Which pressure brings the volume per atom of ZrTiPb2O6 (Fm-3m) to 13.279 Å³, give or take 0.030 Å³? The answer comes from MACE-MPA-0 calculations in MACE 0.3.16. Results are available for 0, 2.5, 5 and 7.5 GPa, and nowhere in between.

The first run, at 0 GPa, gives 13.649 Å³.

It is known that pressure lowers the volume per atom. With the current value too high, the next setting is 2.5 GPa, and it gives 13.451 Å³.

A linear estimate from the previous two runs gives about 4.7 GPa. Next comes 5 GPa, the nearest available setting, with 13.267 Å³.

Since this lies within the tolerance of the target, no further runs are needed.

For reference, the runs described above appear in the following table in the sequence in which they were performed.

```
pressure (GPa)  volume per atom (Å³)
0                             13.649
2.5                           13.451
5                             13.267
```